Strain along [0001] under uniaxial stress required for a given uniaxial stress of Be (hcp)

Calculations with r2SCAN in the unnamed code determine which strain along [0001] under uniaxial stress brings the uniaxial stress of Be (hcp) to −5.27 GPa, within 0.90 GPa. The settings at which a run can be performed are -2.4, -1.2, +1.2 and +2.4 %, and no intermediate values are available.

The first run, at +2.4 %, gives 9.18 GPa.

The current value is too high. Since more stretching needs more tensile stress, the next run moves to −1.2 %, which gives −4.97 GPa. That lies within the tolerance, so no further run is needed. Total: two runs.